For TiS2 (CdI2 type), the aim was to find the pressure at which the shortest interatomic distance reaches 2.338 Å, to within 0.009 Å. The calculations were made with PBE+D3(BJ) in the unnamed plane-wave code. Please keep in mind that the runs are restricted to -2, -1, 0, 1.8, 4.2, 9, 18, 30, 45 and 60 GPa.

The calculation at 0 GPa, the first of the series, gave 2.409 Å.

It is known that pressure usually brings the atoms closer together. As the value was too high, the next run used 1.8 GPa, and the result was 2.399 Å.

Drawing a straight line through the last two results, one arrives at about 12.8 GPa. The closest setting available is 9 GPa, and it gave 2.366 Å.

The last two runs, joined by a straight line, suggest about 15.1 GPa. At 18 GPa, the nearest setting available, the result was 2.335 Å.

With this result the target is met within the tolerance, after four runs.